The question here is which of 12 crystals that contain lanthanum has a formation energy of -3.1402 eV/atom, within 0.1000 eV/atom. The formation energy is calculated one candidate at a time with PBEsol in Quantum ESPRESSO.

The volume per atom of each candidate is already known from earlier calculations and is listed in the table below.

| candidate | structure | volume per atom (Å³) |
|---|---|---|
| NaLaZr2O6 | Imm2 | 13.362 |
| La3Cd2Hg | P-3m1 | 28.640 |
| RbLaSe2 | R-3m | 33.001 |
| La2B4BrClO8 | P1 | 13.578 |
| LaYO3 | C2/m | 14.725 |
| La5Sn3Cl | P6_3/mcm | 29.637 |
| LaZn | CsCl type | 25.101 |
| LaZnNi | P-62m | 18.943 |
| KLaHf2O6 | Amm2 | 13.614 |
| La4MgP4O | P-43m | 23.846 |
| LaSc2AlO6 | R3 | 11.384 |
| La2AlGaO6 | I4/m | 11.174 |

Earlier results for crystals that contain lanthanum show that those with a larger volume per atom mostly also have a higher formation energy. This was used to guide the choice of candidates. The first candidate is La5Sn3Cl, and its formation energy comes out as -1.0910 eV/atom. This is too high, so the next candidate has a smaller volume per atom: LaZnNi, with 18.943 Å³. It gives -0.3517 eV/atom. With LaZnNi, the value moved away from the target instead of closer, which shows that the volume per atom does not decide everything. The search therefore continues. Since the result is above the target, a crystal with a smaller volume per atom is chosen next. This is La2AlGaO6, whose volume per atom is 11.174 Å³, and it gives -3.0933 eV/atom. This is within the tolerance of the target, so this crystal is the one that was looked for.